**Dependence of the band gap of YScAl2N4 (Pmm2) on strain along [100] under uniaxial stress**

At which strain along [100] under uniaxial stress does the band gap of YScAl2N4 (Pmm2) equal 0.73 eV, within 0.01 eV? PBEsol calculations in Quantum ESPRESSO are used to answer this. Runs are available at -4.5, -3, -1.5 and 0 % and at no intermediate or further settings.

The run at -1.5 % is the first and gives 0.70 eV.
The first value is under the target. To find which way to go, 0 % is tried next, which gives 0.73 eV.
With 0.73 eV at 0 %, the target is met after two runs.